## Progress on adjusting pressure to bring the band gap of ZnS (zinc blende) to a target value

We want to find the pressure at which the band gap of ZnS (zinc blende) comes to 3.366 eV, to within 0.030 eV, using G0W0@PBEsol calculations in VASP. Before these calculations, the structures had already been relaxed with PBE. We can run the calculation at 0, 1.5, 3 and 6 GPa, but not at settings between these values.

The first run, at 3 GPa, gives 3.268 eV. Too low, and with one run we do not know in which direction to change the setting. The second run, at 6 GPa, gives 3.437 eV. No available setting meets the tolerance. The neighbours 3 GPa and 6 GPa bracket the target of 3.366 eV, yet both miss it. Of the two, 6 GPa comes closest with 3.437 eV, and interpolating linearly between them puts the target near 4.7 GPa.